The lattice parameter b of RuWO5 (Amm2) is to be brought to 3.876 Å, within 0.006 Å, by choice of the share of O replaced by N. Runs at several settings are calculated with PBEsol in VASP. Only the settings 0, 5, 10 and 20 % can be used for the runs.

The first run is made at 0 %, and 3.909 Å is obtained.

Too high a value was returned by the first run, made at an extreme setting. This left settings on a single side, of which 10 % was taken next. It gave 3.887 Å.

The value moved toward the target without reaching it. Going further, to 20 %, gives 3.857 Å.

The target of 3.876 Å could not be met within the tolerance. It lies between the results for 10 % and 20 %, two neighbouring settings, of which 10 % comes closer with 3.887 Å. Interpolating linearly between the two results, 3.876 Å is reached at about 13.7 %.